# Setting the minimum direct gap of Mg2TiSiO6 (R3) by pressure

This memo records a search for the pressure at which Mg2TiSiO6 (R3) has a minimum direct gap of 6.37 eV, within 0.01 eV, using r2SCAN0 in VASP. Structures: relaxed in advance with PBE, not with the method used for these values. The accessible settings are limited to 0, 3, 6 and 9 GPa.

Starting at 0 GPa, the calculation gives 6.21 eV. The extreme setting used first gave a value below the target, so the search continues on one side only, with 3 GPa. The result is 6.26 eV. From a straight line through the two latest results, the target falls at roughly 9.6 GPa. The closest available setting is 9 GPa. It yields 6.37 eV. The result meets the target of 6.37 eV within tolerance. The search ends after three runs.

The runs are summarized below in the sequence in which they were carried out.

| pressure (GPa) | minimum direct gap (eV) |
|---|---|
| 0 | 6.21 |
| 3 | 6.26 |
| 9 | 6.37 |